Tuning the band gap of WMoO6 (single layer) by biaxial strain in its plane

This search looks for the biaxial strain in its plane that gives WMoO6 (single layer) a band gap of 1.90 eV, with a tolerance of 0.02 eV. All runs use SCAN in VASP 6.6.1. Geometries were taken from a prior relaxation with r2SCAN. Runs are available only at -1, 0, +1 and +2 %.

The run at 0 % comes first and gives 1.57 eV. Since the value is too low and its trend unknown, the next run goes to +1 % and gives 1.75 eV.

A linear estimate from the last two results puts the target near +1.8 %. The closest setting is +2 %, which gives 1.90 eV. The value is close enough to the target, so no further run is needed. The search took three runs.

The table below lists all runs described above, in the order in which they were made.

\begin{tabular}{lr}
\hline
strain (\%) & band gap (eV) \\
\hline
0 & 1.57 \\
1 & 1.75 \\
2 & 1.90 \\
\hline
\end{tabular}